**Finding a match in maximum zone-centre phonon frequency without LO shift among crystals of space group Cc**

Among 12 crystals of space group Cc, I looked for one with a maximum zone-centre phonon frequency without LO shift of 389.69 cm⁻¹, give or take 30.00 cm⁻¹. Each candidate was calculated separately with PBE in VASP. Earlier calculations give the following volume per atom for the candidates:

| candidate | volume per atom (Å³) |
|---|---|
| BaSeS | 32.431 |
| TiSiN2O | 14.394 |
| InCuSeS | 23.583 |
| BaSbCl | 38.238 |
| SiSnN2O | 15.284 |
| Ge2CSO | 18.195 |
| SiGeN2O | 13.167 |
| ZrSiN2O | 15.655 |
| Si2Ge3Sn | 24.205 |
| SiO2 | 15.807 |
| AlAgSeS | 23.352 |
| HfGeN2O | 17.471 |

What helps here is that, in earlier results for crystals of space group Cc, a larger volume per atom has mostly come with a lower maximum zone-centre phonon frequency without LO shift. So the volume per atom can guide which one to check.

First up: TiSiN2O, with a maximum zone-centre phonon frequency without LO shift of 930.85 cm⁻¹. That's above the target. Next is InCuSeS, whose volume per atom is larger at 23.583 Å³, and it gives 284.07 cm⁻¹. A straight line through the last two results puts the target at a volume per atom of about 22.082 Å³. Of the candidates left, AlAgSeS is closest (23.352 Å³), and it gives 410.62 cm⁻¹. This crystal fits 389.69 cm⁻¹, which means the search is over after three runs.